The question here is which of the 11 films that contain antimony comes to an ionisation energy of 4.618 eV, to within 0.020 eV. Calculations are done one candidate at a time, with PBE in the unnamed code.

Earlier calculations give the following values of band gap for the candidates:

```
candidate,crystal structure,film,band gap (eV)
ZnSiSb2(11-20),R3m,4.3 Å,0.7
GaIn4Sb5(11-20),R3m,7.0 Å,0.3
Ga3Sb2P(010),Imm2,12.7 Å,0.2
Ga2SbP(11-20),R3m,6.2 Å,0.2
AlIn4Sb3As2(11-20),R3m,6.8 Å,0.4
Al2Ga2SbAs3(11-20),R3m,8.3 Å,1.0
KSbSe2(001),P2/c,18.8 Å,1.2
Ga2In2SbAsN2(11-20),–,"7 Å, Sb at the surface",0.2
Na6BiSb(11-20),P-6m2,10.9 Å,0.3
In6SbAs2P3(10-10),P31m,6.5 Å,0.9
InB3Sb2P2(11-20),R3m,9.3 Å,0.4
```

Earlier results for films that contain antimony show that those with a larger band gap mostly have a higher ionisation energy, and this guided the choice of candidates.

ZnSiSb2(11-20) is calculated first and gives 5.025 eV. The value is above the target, so AlIn4Sb3As2(11-20) is chosen for its smaller band gap of 0.4 eV. Its result is 4.776 eV. As the result exceeds the target, the next candidate has a smaller band gap. GaIn4Sb5(11-20) (0.3 eV) yields 4.604 eV. The result for GaIn4Sb5(11-20), 4.604 eV, satisfies the target, and the search ends after three runs.